Which of these 10 crystals that contain aluminium reaches a transverse speed of sound of 4.475 km/s, within 0.070 km/s? Candidates are calculated singly with PBEsol in VASP 6.6.1. Start from mean nearest-neighbour distance, known for each candidate from earlier calculations.

| candidate | structure | mean nearest-neighbour distance (Å) |
|---|---|---|
| AlIn2N3 | P3m1 | 2.02 |
| AlCuIr2 | P4/mmm | 2.57 |
| ScAl3N4 | Cm | 1.91 |
| Al2In2SbP3 | Pm | 2.47 |
| YAl2InN4 | C2/m | 2.12 |
| Mg3Al2O6 | R3m | 1.92 |
| ZrTaAl2 | P4/mmm | 2.87 |
| Al3BAs2P2 | P3m1 | 2.25 |
| AlRu2Mo | P4/mmm | 2.62 |
| Al2Cu | P-3m1 | 2.54 |

Guide: in earlier results for crystals that contain aluminium, the transverse speed of sound is mostly lower where the mean nearest-neighbour distance is larger.

Candidate 1 is AlRu2Mo, which gives 3.280 km/s. The result is below the target, so we move to a smaller mean nearest-neighbour distance and take YAl2InN4, at 2.12 Å. Result: 4.498 km/s. Its value matches 4.475 km/s within the tolerance, so this is the crystal looked for.